Which pressure gives Cs2Pb2Br3Cl3 (P-4m2) a volume per atom of 37.646 Å³? The tolerance is 0.200 Å³. Runs with r2SCAN in the unnamed code settle this. Runs are available only at the following settings: 0, 1, 2 and 4 GPa.

The search starts at 0 GPa. The value there is 39.278 Å³.

It is known that pressure lowers the volume per atom. The value reached so far is too high. The next run therefore uses 1 GPa. Its result is 37.724 Å³. The tolerance is met. The search is complete after two runs.